**Finding a target formation energy among crystals of four elements**

I tried to identify which of 10 crystals of four elements has a formation energy matching -2.553 eV/atom within 0.100 eV/atom. For this I ran PBEsol calculations in VASP, one candidate at a time. The following table shows the volume per atom of the candidates, as known from earlier calculations.

| candidate | structure | volume per atom (Å³) |
|---|---|---|
| Al3B2SbAs4 | Cm | 20.2 |
| Si2Ge3Pb2C | Fmm2 | 22.4 |
| AlCd2AgS4 | Pmn2_1 | 22.7 |
| Ti6SiSnB | P-6 | 15.3 |
| NaZr2BiO6 | P4mm | 14.2 |
| NiPtIr2Ge4 | Pm | 15.2 |
| CaZrCuO4 | I4mm | 11.5 |
| Al2Ga4As5P | P3m1 | 22.3 |
| Mn2CuAgSb2 | P-4m2 | 17.6 |
| InB4Sb4P | I-4 | 18.8 |

For crystals of four elements, earlier results suggest that the formation energy is mostly higher when the volume per atom is larger. I used this rule to pick candidates.

For InB4Sb4P, the first candidate, I got a formation energy of 0.332 eV/atom. The value was too high. I therefore picked CaZrCuO4, with a smaller volume per atom of 11.5 Å³, and got -2.513 eV/atom. That meets the target of -2.553 eV/atom within the tolerance, so this is the crystal I wanted, found after two runs.